### Biaxial strain in the (110) plane as a control on the mean nearest-neighbour distance of LaIn2Sn (P4/mmm)

This section traces a search for the biaxial strain in the (110) plane at which the mean nearest-neighbour distance of LaIn2Sn (P4/mmm) equals 3.313 Å, within 0.002 Å, based on PBE calculations performed in VASP. Calculations are available only at the following settings: 0, +0.5, +1 and +1.5 %.

The first run, at 0 %, gives 3.346 Å. With the extreme setting already giving too high a value, the search can only proceed in one direction. The next run therefore uses +1 %, and the value it gives is 3.322 Å. A straight line through the last two runs reaches the target at about +1.37 %. The nearest available setting is +1.5 %, which gives 3.313 Å. With the result now inside the tolerance, the search ends. It required three runs in all.